## Al2CuAg2 (Immm): finding the biaxial strain in the (001) plane for a given volume per atom

Question: at which biaxial strain in the (001) plane does the volume per atom of Al2CuAg2 (Immm) reach 15.59 Å³, within 0.02 Å³? Calculations with PET-MAD-S 1.6 in UPET answer it. The set of possible settings is fixed. It consists of -1, -0.5, 0, +0.5 and +1 %.

A first calculation at -0.5 % yields 15.36 Å³. Because stretching a crystal usually gives it more volume and the current value is too low, the next setting to try is +0.5 %. This yields 15.55 Å³. The step was in the right direction. It was too small. At +1 % the value is 15.65 Å³. The target of 15.59 Å³ sits between two neighbouring settings, +0.5 % and +1 %. Neither result is within the tolerance. The best available choice is +0.5 %, which gives 15.55 Å³. A linear estimate places the target at about +0.70 %.